# Finding the biaxial strain in the (0001) plane at which Zn2GeSnO6 (R3) reaches a target band gap

We sought the biaxial strain in the (0001) plane at which the band gap of Zn2GeSnO6 (R3) reaches 0.84 eV, within 0.01 eV, using LDA calculations in CP2K 2026.2. The crystal structures used here had previously been relaxed with PBE. Only the settings 0, +1, +2 and +3 % are accessible in the present set of runs.

We started at +1 %, which gives 0.93 eV. This is too high. Since one run does not show which direction to take, a second run was made at +2 %, giving 0.84 eV. No further settings were tried, as this value falls within the tolerance. The search thus required two runs.